The question here is simple: which biaxial strain in the (001) plane gives PbZrO3 (P4mm) a minimum direct gap of 2.495 eV, to within 0.008 eV? We answer it step by step with LDA calculations in CP2K. You cannot pick any setting you like, though. A run can be carried out at -0.75, 0, +0.75 and +1.5 % only.

Our first calculation is at 0 %. The result is 2.441 eV. Too low, then. One run alone does not show the direction, so we also run at +0.75 %, which gives 2.388 eV. Using a linear estimate based on the last two runs, the target should lie at about -0.76 %. We try -0.75 %, the nearest available setting, which gives 2.500 eV. At -0.75 % the result is 2.500 eV, which meets the target of 2.495 eV. It took three runs.